Using PBEsol in VASP 6.6.1, the biaxial strain in the (001) plane is varied until the mean nearest-neighbour distance of ZrTi4N5 (I4/m) lies within 0.0020 Å of 2.0671 Å. Only the settings -1, 0, +1 and +2 % were available for the runs.

Starting at 0 %, the calculation gives 2.0840 Å. The value so far is too high. Since stretching a crystal usually moves its atoms apart, the next setting is -1 %, which gives 2.0680 Å. That result lies close enough to 2.0671 Å, so no further run is needed.